## Search among crystals that contain hafnium for a crystal with a given volume per atom

Which of 11 crystals that contain hafnium has a volume per atom of 11.89 Å³, within 0.20 Å³? I calculate the volume per atom candidate by candidate with PBEsol in Quantum ESPRESSO. The mean atomic mass is already known for each candidate:

<table>
<tr><th>candidate</th><th>structure</th><th>mean atomic mass (u)</th></tr>
<tr><td>Hf2Ni</td><td>I4/mcm</td><td>139</td></tr>
<tr><td>BaHfTi2O6</td><td>I-42m</td><td>51</td></tr>
<tr><td>ZrHfCrN3</td><td>I4mm</td><td>61</td></tr>
<tr><td>HfSnPb2O6</td><td>I4/m</td><td>81</td></tr>
<tr><td>Hf3InN4</td><td>Pm-3m</td><td>88</td></tr>
<tr><td>Hf2VCN2</td><td>P3m1</td><td>75</td></tr>
<tr><td>HfZnO3</td><td>R3c</td><td>58</td></tr>
<tr><td>ZrHfNi2Si4</td><td>Pm</td><td>62</td></tr>
<tr><td>HfSi2GeO8</td><td>Cmm2</td><td>36</td></tr>
<tr><td>ZrHf2SiO8</td><td>Cmmm</td><td>50</td></tr>
<tr><td>HfSi</td><td>Cmcm</td><td>103</td></tr>
</table>

I guide the choice by a trend seen in earlier results for crystals that contain hafnium: those with a higher mean atomic mass mostly have a larger volume per atom.

For the first candidate, ZrHfCrN3, the result is 10.86 Å³. Too low. The next candidate has a higher mean atomic mass: Hf2VCN2 (75 u). The result is 10.66 Å³. The result for Hf2VCN2 went against the expected direction, so the mean atomic mass is not all that matters. I carry on with the search. With the result below the target, I go to a higher mean atomic mass and calculate Hf3InN4 (88 u). It gives 11.81 Å³. This crystal is the one I was looking for, so the search ends here.